Finding the biaxial strain in the (001) plane that gives Li2TiO3 (C2/c) a chosen volume per atom

What biaxial strain in the (001) plane brings the volume per atom of Li2TiO3 (C2/c) to 8.804 Å³? We accept anything within 0.020 Å³ and find it with rigid-ion Morse calculations in LAMMPS. The list of possible settings is short: -2.4, -1.6, -0.8 and 0 %. Nothing outside that list can be run.

At 0 %, our first calculation comes out at 8.909 Å³. The value so far is too high. We know that stretching a crystal usually gives it more volume, so the next setting should be on the side this points to. That is -0.8 %, and it gives 8.803 Å³. This result is close enough to the target of 8.804 Å³, which ends the search.